We want the share of Cl replaced by Se that brings the maximum gap near the Fermi level of SrCl2 (fluorite) to 4.3 eV, with a tolerance of 0.1 eV. To find it, we run calculations with PBE in SIESTA at several settings. Only the settings 0, 6.25, 12.5 and 25 % are open to us, so we work with these.

At 25 %, the first calculation gives 3.5 eV. We began at one end of the range and got a value below the target. The search can only continue in one direction now. Trying 6.25 % gives 4.3 eV. This meets the target of 4.3 eV within the tolerance, which took two runs in all.